# Pressure needed for a target minimum direct gap in K2Na2I2O (I4/mmm)

At which pressure does the minimum direct gap of K2Na2I2O (I4/mmm) reach 1.291 eV, within 0.007 eV? Calculations with LDA in CP2K 2026.2 answer this. Structure relaxation was done with PBEsol prior to the calculations listed here. The data set covers 0, 1, 2 and 4 GPa and no other settings.

The search begins at 0 GPa, with a result of 1.258 eV. The first run used a setting at one end of the range. Its result was too low. Only settings on one side are left. The next run uses 2 GPa and gives 1.329 eV. A linear estimate places the target at about 0.9 GPa. So the next run is at 1 GPa, which gives 1.294 eV. This is close enough to 1.291 eV. The search is complete.

Each run described above appears in the table below, in order.

\begin{tabular}{lr}
\hline
pressure (GPa) & minimum direct gap (eV) \\
\hline
0 & 1.258 \\
2 & 1.329 \\
1 & 1.294 \\
\hline
\end{tabular}